### Finding a suitable Debye temperature among crystals of space group P-43m

Among 13 crystals of space group P-43m, we search for one whose Debye temperature equals 197.9 K to within 30.0 K. Each candidate is calculated in turn with PBE in GPAW.

Earlier calculations provide the mean nearest-neighbour distance for all of the candidates, summarised in the table that follows.

| candidate | mean nearest-neighbour distance (Å) |
|---|---|
| Si5Ge3 | 2.400 |
| Al4PN3 | 2.008 |
| Al4AsP3 | 2.403 |
| GeC7 | 1.658 |
| Si3As4 | 2.428 |
| Al3InP4 | 2.415 |
| Li4ZnCd3As4 | 2.669 |
| Si3GeC4 | 1.915 |
| Zn4SO3 | 2.065 |
| Sn3As4 | 2.683 |
| Ge3As4 | 2.509 |
| Li3NbS4 | 2.379 |
| Zn4S3O | 2.173 |

Earlier results give a useful pointer here: among crystals of space group P-43m, those with a larger mean nearest-neighbour distance tend, in most cases, to have a lower Debye temperature. The first candidate is Ge3As4, and its Debye temperature comes out as 270.0 K. As the value is too high, the next candidate should have a larger mean nearest-neighbour distance. For Li4ZnCd3As4, with 2.669 Å, the calculation gives 295.7 K. For Li4ZnCd3As4, the value moved the wrong way despite its mean nearest-neighbour distance, which shows that other factors play a part. The search goes on. Being above the target, this result leads us to Sn3As4, which has a larger mean nearest-neighbour distance of 2.683 Å. The calculation returns 212.4 K. This crystal is therefore the one being looked for, and the search stops.